The question is at which biaxial strain in the (110) plane the mean nearest-neighbour distance of Pb5Te2S3 (I4/mmm) reaches 2.953 Å, within 0.002 Å. We answer it with LDA calculations in VASP 6.6.1. Only the settings -0.75, 0, +0.75 and +1.5 % can be used here, so any value in between has to be judged from these runs.

Run 1 is at 0 % and yields 2.925 Å.

The current value is too low, and stretching a crystal usually moves its atoms apart. This points to +1.5 % as the next setting. The run gives 2.953 Å. That result is close enough to the target, and the search ends.